Problem: among 10 crystals of three elements, find one with a minimum direct gap within 0.06 eV of 2.61 eV. Method: PBEsol, in VASP, calculating one candidate after another. Before these calculations, the structures were relaxed with a different method, PBE. For each candidate, the mean atomic mass is known in advance. It is listed here.

```
candidate  structure  mean atomic mass (u)
ZnGeP2         I-42d                    50
Si3Ge3N8        R-3m                    30
Li6TeO6          R-3                    20
BaPSe3        P2_1/c                    81
K2PtCl6        Fm-3m                    54
SnSiO4       P-42_1m                    35
Ge2SiN4           Cc                    33
InB2P3            R3                    38
Rb2GeS3         C2/m                    57
Zn3P2O8         C2/c                    30
```

Earlier calculations on crystals of three elements show that the minimum direct gap mostly decreases as the mean atomic mass increases. This rule, which we apply only to crystals of three elements, guides the choice. Our first choice is ZnGeP2, which gives 1.11 eV. The value falls short, which points to a crystal with a lower mean atomic mass. For Li6TeO6 (mean atomic mass 20 u) the calculation yields 2.64 eV. Since this crystal meets the target, the search is finished after two runs.